We determine the strain along [110] under uniaxial stress at which the shear modulus of ScAlN2 (P4/mmm) reaches 167.1 GPa within 0.6 GPa, using PBEsol calculations in Quantum ESPRESSO 7.5. Calculations are available only at the following settings: 0, +1.2, +2.4 and +3.6 %.

Starting at 0 %, the calculation returns 178.1 GPa. An extreme setting was tried first. Its result was too high, which leaves only the settings on one side of it. Of these, +1.2 % is run next and gives 174.7 GPa.

The linear estimate is +3.9 %. The nearest setting, +3.6 %, is calculated next and gives 166.9 GPa. With this result inside the tolerance, the search concludes after three runs.